## Which of the crystals of space group R3 has the wanted formation energy?

We looked for a crystal among 10 crystals of space group R3 whose formation energy is -2.3837 eV/atom, with a tolerance of 0.1000 eV/atom. Each candidate was calculated in turn with PBE in VASP 6.6.1.

We start from the mean nearest-neighbour distances of the candidates, which were calculated before:

\begin{tabular}{lr}
\hline
candidate & mean nearest-neighbour distance (Å) \\
\hline
CsNaPb2F6 & 2.492 \\
FeRe3Si4 & 2.380 \\
Mn3FeSi4 & 2.276 \\
Sc5AlN6 & 2.057 \\
Si7Ge & 2.354 \\
TiCu2WO6 & 1.917 \\
NaLiTaNbO6 & 1.983 \\
Co3PtSi4 & 2.364 \\
CoNi3Sn4 & 2.653 \\
NaLiZrMoO6 & 1.985 \\
\hline
\end{tabular}

Previous results for crystals of space group R3 suggest that the mean nearest-neighbour distance and the formation energy tend to rise together: a larger mean nearest-neighbour distance mostly means a higher formation energy. We let this guide our choice.

The first candidate is NaLiTaNbO6, and its formation energy comes out as -2.6208 eV/atom. That falls short of the target. Moving to a larger mean nearest-neighbour distance, we tried Sc5AlN6 at 2.057 Å, which gives -1.6811 eV/atom. From a straight line through the last two results, the target lies at a mean nearest-neighbour distance of about 2.002 Å. The nearest candidate left is NaLiZrMoO6, with 1.985 Å, giving -2.4343 eV/atom. This matches -2.3837 eV/atom within the tolerance, so the search is over.